Which of 14 crystals that contain germanium has an effective hole mass of 3.1 mₑ, within 0.2 mₑ? The effective hole mass is calculated with r2SCAN in VASP, one candidate at a time.

The following table gives each candidate with its band gap, taken from earlier calculations.

| candidate | structure | band gap (eV) |
|---|---|---|
| ZrHfTiGeO8 | Pm | 3.9 |
| GeCS4 | I-4 | 2.2 |
| HfGe3O8 | Cmmm | 2.6 |
| SiGe | zinc blende | 0.8 |
| CsGeBr2Cl | Cm | 1.6 |
| MgGeSnS3 | P3m1 | 0.4 |
| Ba3HfGeO7 | I4mm | 3.0 |
| ZnGe2O5 | P-1 | 2.8 |
| Si9Ge2Sn | Cm | 0.5 |
| Hf4Ti2SiGeO16 | P-4m2 | 4.3 |
| Hf2GeSnO8 | Pmmm | 2.6 |
| Si2Ge3SnC6 | Cm | 1.4 |
| Li2MoGeO6 | R-3 | 2.7 |
| Si5Ge3Sn2 | Cm | 0.3 |

Since earlier results for crystals that contain germanium mostly pair a larger band gap with a larger effective hole mass, the candidates are chosen accordingly. Starting with MgGeSnS3, the result is 0.2 mₑ. The value is too low, so we turn to HfGe3O8, whose band gap is larger at 2.6 eV. Its result is 1.6 mₑ. Below the target, the search moves to a larger band gap and takes ZrHfTiGeO8 (3.9 eV). This gives 3.1 mₑ. This result lies within the tolerance, so this crystal is the one looked for.